Target: a lattice parameter a of 6.4860 Å ± 0.0050 Å for CdTe (zinc blende), by adjusting the share of Cd replaced by Mg. Calculations: r2SCAN, VASP 6.6.1. Runs are restricted to 0, 25, 50, 75 and 100 %, and no other settings can be requested.

The search begins at 50 %, with a result of 6.5110 Å.

Too high, but one run alone gives no direction. A second run at 25 % gives 6.5368 Å.

A straight line through the two latest runs hits the target near 74 %, so the next run is at 75 %. It gives 6.4854 Å.

That is close enough to the target of 6.4860 Å, and no further runs are needed.

Below is the full list of runs described above, in chronological order.

\begin{tabular}{lr}
\hline
share replaced (\%) & a (Å) \\
\hline
50 & 6.5110 \\
25 & 6.5368 \\
75 & 6.4854 \\
\hline
\end{tabular}